Search among crystals of space group R-3c for a crystal with a prescribed mean nearest-neighbour distance

Among 11 crystals of space group R-3c, one with a mean nearest-neighbour distance of 1.567 Å, within 0.040 Å, was sought. The mean nearest-neighbour distance was calculated for one candidate at a time with UPET at the PET-OMat-S level.

The mean atomic mass, already known for each candidate, is listed in the following table.

```
candidate,mean atomic mass (u)
TaCuO3,58.5
Al5Mo,38.5
Ga2O3,37.5
CoCO3,23.8
ScGaO3,32.5
ScBO3,20.8
PrTiO3,47.4
AlGaO3,28.9
Ga2S3,47.1
VBO3,21.9
InCl3,55.3
```

For crystals of space group R-3c, it was found earlier that the mean nearest-neighbour distance is mostly larger where the mean atomic mass is higher. This trend is used in selecting candidates. The search was started with AlGaO3. Its mean nearest-neighbour distance was found to be 1.860 Å. A result above the target was obtained, so ScBO3 was selected, having a lower mean atomic mass of 20.8 u. The calculation gave 1.540 Å. This crystal meets the tolerance and is recorded as the result of the search, which required two runs.